Task: find the strain along [0001] under uniaxial stress at which the minimum optical phonon frequency of Li (R-3m) reached 103.1 cm⁻¹, within 0.6 cm⁻¹. Calculations were run with MEAM in LAMMPS. Only the settings -1, 0, +1 and +2 % were available for runs.

Started at 0 %. Result: 104.3 cm⁻¹.

Too high. With only one point the direction was not known, so a second run followed at +2 %, giving 98.5 cm⁻¹.

The results at 0 % and +2 % lay on either side of the target. A run at +1 %, between the two, gave 101.3 cm⁻¹.

The search ended without a match. The target, 103.1 cm⁻¹, lay between the results for 0 % and +1 %, two neighbouring settings, yet both missed it by more than the tolerance. 0 % came closest at 104.3 cm⁻¹. Linear interpolation put the target at roughly +0.4 %.

The table below records every run, in the order in which it was carried out.

| strain (%) | min. optical phonon at Γ (cm⁻¹) |
|---|---|
| 0 | 104.3 |
| 2 | 98.5 |
| 1 | 101.3 |